Among 10 crystals of three elements, a crystal with a mean nearest-neighbour distance of 2.3721 Å, within 0.0400 Å, is sought. Each candidate is calculated in turn with PET-OMAD-S using UPET.

The candidates and their known mean atomic mass are as follows.

| candidate | mean atomic mass (u) |
|---|---|
| Ti4B3C (Pm) | 29.5 |
| ZrTiO4 (Pmma) | 33.8 |
| In3Cu3Sn2 (P4mm) | 96.6 |
| B3As2N (P3m1) | 32.7 |
| TiMoN (Imma) | 52.6 |
| GeSnTe2 (P4/mmm) | 111.6 |
| In7BAs8 (Pmm2) | 88.4 |
| HfGeO4 (I-4m2) | 52.5 |
| LuInPt (P-62m) | 161.6 |
| Sc3AlN4 (P-6m2) | 27.2 |

As a guide, earlier data on crystals of three elements show that the mean nearest-neighbour distance is mostly larger for those whose mean atomic mass is higher.

First, GeSnTe2 is calculated. Its mean nearest-neighbour distance is 3.0474 Å.

Too high. Moving to a lower mean atomic mass, the next candidate is ZrTiO4 (33.8 u), with a result of 1.9788 Å.

The linear estimate from the last two results is a mean atomic mass of about 62.4 u. TiMoN, with 52.6 u, is the nearest remaining candidate. Its result is 2.0243 Å.

The result is too low. The next candidate, In7BAs8, has a higher mean atomic mass (88.4 u) and gives 2.4932 Å.

The search ends without a match. From the results so far and the rule that guided the search, the wanted crystal should have a mean atomic mass between 52.6 u and 88.4 u, but none of the untried candidates lies in that interval. The closest result was that of In7BAs8, at 2.4932 Å.